### Matching a required density of states near the Fermi level within crystals of space group I4_1/amd

Among 10 crystals of space group I4_1/amd, the aim is to find one whose density of states near the Fermi level equals 0.38 states/eV per atom to within 0.01 states/eV per atom. Candidates are calculated one after another with LDA in CP2K 2026.2.

Each candidate's mean atomic mass is known in advance and appears in the following table.

\begin{tabular}{lr}
\hline
candidate & mean atomic mass (u) \\
\hline
Si & 28 \\
CaSi2 & 32 \\
MoB & 53 \\
Al & 27 \\
Bi & 209 \\
Sb & 122 \\
Sn & 119 \\
In & 115 \\
Ti2N & 37 \\
Ge & 73 \\
\hline
\end{tabular}

Within crystals of space group I4_1/amd, earlier results link a higher mean atomic mass to a higher density of states near the Fermi level in most cases. The candidates are chosen accordingly.

The calculation for Si, taken first, yields 0.35 states/eV per atom.

To raise the value, the next candidate is MoB, with a higher mean atomic mass of 53 u. Its result is 0.32 states/eV per atom.

Against the rule of thumb, the result for MoB lies further from the target. The mean atomic mass alone does not determine the outcome, so the search proceeds. To raise the value, the next candidate is Ge, with a higher mean atomic mass of 73 u. Its result is 0.38 states/eV per atom.

This is the crystal that was looked for, and the search ends.